For TiVW2O8 (Immm), the biaxial strain in the (001) plane giving a maximum atomic spin moment of 1.505 μB, with a tolerance of 0.004 μB, was searched for. The calculations were carried out at the HSE06 level using the unnamed plane-wave code. All structures had been relaxed previously, using PBE. Only the settings -2.4, -1.2, 0, +1.2 and +2.4 % can be used for the runs.

The starting point was −2.4 %, for which 1.461 μB was found. A value below the target was obtained in the first run, which used a setting at one end of the range. The search is therefore continued on the one remaining side, with 0 %. The result is 1.508 μB. The tolerance is met, and the search is concluded with two runs in total. By interpolation between the runs, exactly 1.505 μB would be reached at about −0.15 %.